Finding the biaxial strain in the (11-20) plane that gives SiC (P6_3mc) a desired minimum direct gap

To find out which biaxial strain in the (11-20) plane gives SiC (P6_3mc) a minimum direct gap of 3.192 eV, within 0.008 eV, we carry out a series of PBE calculations in SIESTA 5.4.2. The crystal structures had been relaxed beforehand with PBEsol. Calculations are available only at the following settings: -1.6, -0.8, 0, +0.8 and +1.6 %.

The search opens with a run at 0 %, which gives 3.346 eV. Being above the target, this result calls for a second run to find the trend. At +1.6 % we obtain 3.187 eV. Since this agrees with 3.192 eV within the tolerance, the search is complete after two runs. An interpolation between the runs places the exact value of 3.192 eV at roughly +1.550 %.